The biaxial strain in the (0001) plane at which the band gap of BN (P6_3/mmc) reaches 4.088 eV, within 0.020 eV, was determined from PBE+rVV10L calculations performed with VASP. No runs are possible at settings other than -4.5, -3, -1.5 and 0 %.

The search was started at 0 %, where 3.726 eV was found. The first run was performed at an end of the range of settings and fell short of the target. The remaining candidates therefore lay on one side only, and the calculation was repeated with −1.5 %, giving 3.844 eV.

The target is reached at about −4.6 % according to a straight line through the last two results. At −4.5 %, the closest available setting, 4.078 eV was found. Agreement within the tolerance was thereby reached after three runs, and the search was ended.